For CoPdSi2 (P2_1), the volume per atom should come to 12.681 Å³, within 0.008 Å³, and the task is to find the strain along [010] under uniaxial stress that does this. Calculations are made with PET-OMat-S in UPET 0.3.1. The calculations can be set up at -3, -1.5, 0, +1.5 and +3 %, and at no other settings.

Starting at 0 %, the calculation gives 12.585 Å³.

The value so far is too low. Since stretching a crystal usually gives it more volume, the next run moves to +1.5 %, which gives 12.630 Å³.

Linearly, the last two runs point to about +3.2 %. The run at +3 %, as close as the settings allow, gives 12.675 Å³.

This lies within the tolerance of the target, so the search ends here.